## Screening crystals that contain arsenic for a target maximum zone-centre phonon frequency without LO shift

A maximum zone-centre phonon frequency without LO shift of 326.5 cm⁻¹, with a tolerance of 10.0 cm⁻¹, is to be found among 10 crystals that contain arsenic. Each candidate is calculated separately with GFN1-xTB in tblite.

From earlier calculations, bulk modulus is available for every candidate and is given in the table below.

| candidate | bulk modulus (GPa) |
|---|---|
| Al3Ga4As7 (C2) | 61 |
| B5As3N2 (Imm2) | 206 |
| Ga2In2AsN3 (Pm) | 76 |
| Al4AsP3 (R3m) | 69 |
| Al3Ga2As4P (Imm2) | 64 |
| Ga3InAs4 (P-43m) | 61 |
| In8AsP7 (R3) | 67 |
| GaAs (NiAs type) | 65 |
| Ga2AsP (R3m) | 63 |
| GaInAs2 (P3m1) | 58 |

For crystals that contain arsenic, earlier results show that a higher bulk modulus mostly goes with a higher maximum zone-centre phonon frequency without LO shift. This was used to guide the choice. GaInAs2 was calculated first and gives 253.7 cm⁻¹. The value is too low. A candidate with a higher bulk modulus, Ga2In2AsN3 at 76 GPa, was calculated next and yields 472.4 cm⁻¹. The linear estimate based on the last two points gives a bulk modulus of about 64 GPa. Among the candidates not yet calculated, Al3Ga2As4P is closest at 64 GPa. It gives 383.5 cm⁻¹. To bring the result down, Al3Ga4As7 was tried, having a lower bulk modulus of 61 GPa. It gives 332.8 cm⁻¹. This crystal meets the tolerance and is the one that was looked for.